Which of 12 crystals of three elements has a minimum direct gap of 2.804 eV, within 0.060 eV? The minimum direct gap is calculated for one candidate at a time, with PBE in CP2K 2026.2. We already have the formation energy of each candidate from earlier calculations. They are listed below.

| candidate | formation energy (eV/atom) |
|---|---|
| NbVO5 (Cc) | −2.4011 |
| SiGeO4 (Pmn2_1) | −1.9908 |
| GaBi3O6 (R3) | −1.1007 |
| CaCdF4 (P4/mmm) | −3.0332 |
| Hf3SiO8 (Pmm2) | −3.1300 |
| ZrHf2N4 (Pm) | −1.5951 |
| BaSiN2 (Cmce) | −1.1793 |
| Si4GeC5 (I-4m2) | −0.1271 |
| Si4GeC5 (Imm2) | −0.1303 |
| MgCdS2 (R-3m) | −0.9618 |
| NaLiSi2 (C2/c) | 0.2479 |
| NaGaO2 (Pna2_1) | −1.8390 |

We choose by formation energy. For crystals of three elements, a higher formation energy has mostly gone with a smaller minimum direct gap.

We begin with Si4GeC5 (Imm2) and get 1.596 eV. The value is too low. A lower formation energy should help, so we try ZrHf2N4 (−1.5951 eV/atom). It gives 2.456 eV. A linear estimate from the last two results gives a formation energy of about −2.1878 eV/atom. The closest remaining candidate is SiGeO4 (−1.9908 eV/atom). Its result is 2.404 eV. The result for SiGeO4 moved away from the target. This goes against the rule of thumb. So the formation energy is not all that counts. The search goes on. To raise the result, a crystal with a lower formation energy is chosen, namely NbVO5 at −2.4011 eV/atom, and it yields 2.136 eV. The rule of thumb did not hold for NbVO5. Its result moved away from the target. The formation energy is not all that counts. The search goes on. Since the result is below target, Hf3SiO8 is chosen for its lower formation energy of −3.1300 eV/atom. It gives 2.793 eV. This is the crystal we were looking for.